The task is to find, among 10 crystals of two elements, a crystal whose density is 4.4 g/cm³ to within 0.4 g/cm³. Each candidate is calculated in turn with MACE-MPA-0, using MACE 0.3.16.

The following table shows the known mean atomic mass of all candidates.

| candidate | structure | mean atomic mass (u) |
|---|---|---|
| SiC | rock salt | 20.05 |
| WMo2 | P-3m1 | 125.25 |
| Ru3O8 | Cmmm | 39.20 |
| TiN | Pm-3m | 30.94 |
| TiSi | Pnma | 37.98 |
| MgAg | CsCl type | 66.09 |
| GaIn2 | CdI2 type | 99.79 |
| TiTa3 | Cmmm | 147.68 |
| Pd4Se | P-42_1c | 100.93 |
| Pt2Si | Pnma | 139.41 |

For crystals of two elements, earlier results suggest that a higher mean atomic mass mostly goes with a higher density. This trend helps us decide which candidate to try next. The first candidate is Pt2Si, and the calculation gives 15.4 g/cm³. Because the value is above the target, we look for a lower mean atomic mass and take SiC (20.05 u). Its result is 3.9 g/cm³. From the last two results, a linear estimate gives a mean atomic mass of roughly 25.24 u. Among the candidates left, TiN is nearest with 30.94 u. The result is 4.4 g/cm³. This crystal is therefore the one we were looking for, and the search ends here.